# Finding the pressure that gives Y2InN3 (P-3m1) a target density

Which pressure brings the density of Y2InN3 (P-3m1) to 7.3 g/cm³ within 0.1 g/cm³? PET-MAD-S 1.6+D3(BJ) runs in UPET decide it. The settings are limited to 0, 5, 10 and 15 GPa.

The first setting, 0 GPa, gives 6.7 g/cm³. Pressure raises the density. With the value too low, this points to 10 GPa, which gives 7.1 g/cm³.

A straight line through the last two runs reaches the target near 15.0 GPa. The nearest available setting is 15 GPa, which gives 7.3 g/cm³. This lies within tolerance. No further runs are needed.

Each run made so far appears below, in the order it was made.

```
pressure (GPa)  density (g/cm³)
0                           6.7
10                          7.1
15                          7.3
```